ScVC2 (R-3m): Fermi velocity controlled by biaxial strain in the (0001) plane

Calculations with PBEsol, carried out in Elk, are used to find the biaxial strain in the (0001) plane that brings the Fermi velocity of ScVC2 (R-3m) to 3.90 ×10⁵ m/s, within 0.01 ×10⁵ m/s. All structures were first relaxed with PBE. The data cover the settings -0.75, 0, +0.75 and +1.5 % and no others.

The search begins at 0 %, with a result of 4.01 ×10⁵ m/s. Too high, and with only one point the trend is unknown. A run at +0.75 % gives 3.93 ×10⁵ m/s. A further step in the same direction, to +1.5 %, returns 3.90 ×10⁵ m/s. With that, the result lies within the tolerance, and the search stops after three runs.